### Searching among crystals of space group Cmmm for a crystal with a given density

Problem: which of 10 crystals of space group Cmmm has a density of 4.2 g/cm³, within 0.4 g/cm³? I calculate the density with PBE in the unnamed plane-wave code, one candidate at a time. I use the known mean atomic mass of the candidates, given in the following table.

```
candidate,mean atomic mass (u)
SnO,67.4
GaIr3,161.6
ScAl2N3,23.5
PtB,102.9
Hf3AlN4,77.3
Ca,40.1
Al,27.0
WBrF4,56.6
HfSnO4,60.2
RbH3,22.1
```

Among crystals of space group Cmmm, a higher mean atomic mass has mostly gone with a higher density in earlier results, and this guides my choice. For GaIr3, my first candidate, I obtain 18.5 g/cm³. To bring the value down I need a lower mean atomic mass, so I calculate WBrF4 (56.6 u) and find 3.5 g/cm³. A straight line through the last two results puts the target at a mean atomic mass of about 61.5 u. Of the crystals left, HfSnO4 comes nearest (60.2 u), and it gives 7.8 g/cm³. I made three runs in total. Taken together with the guiding rule, they narrow the mean atomic mass of the wanted crystal to the range between 56.6 u and 60.2 u. Among the candidates still untried, none has a mean atomic mass there, so I end the search without a result. The closest value was 3.5 g/cm³, for WBrF4.